**A target formation energy among crystals of four elements**

A formation energy of -2.519 eV/atom, within 0.080 eV/atom, is sought among 8 crystals of four elements. Candidates are calculated one after another with SevenNet-0 in SevenNet.

Earlier calculations give the mean nearest-neighbour distance of each candidate. The table below lists them.

| candidate | structure | mean nearest-neighbour distance (Å) |
|---|---|---|
| In2CuPSe2 | I-4m2 | 2.512 |
| CoNiAsP | P3m1 | 2.330 |
| Zr3HfPb4O12 | I4mm | 2.150 |
| ThNaCuS3 | Cmcm | 2.519 |
| InNi2AuBi | P3m1 | 2.639 |
| ZrAl2PbSe6 | I-42m | 2.622 |
| Cs2YTa2O8 | P4/mmm | 2.300 |
| ZrHfCrN3 | I4mm | 2.203 |

Earlier results for crystals of four elements show that those with a larger mean nearest-neighbour distance mostly have a higher formation energy. This trend guided the choice of candidates.

The search begins with ZrAl2PbSe6, which gives -0.656 eV/atom.

This is too high. A crystal with a smaller mean nearest-neighbour distance is next. This is Cs2YTa2O8, with a mean nearest-neighbour distance of 2.300 Å. It gives -2.549 eV/atom.

Cs2YTa2O8 meets the target with -2.549 eV/atom. The search took two runs.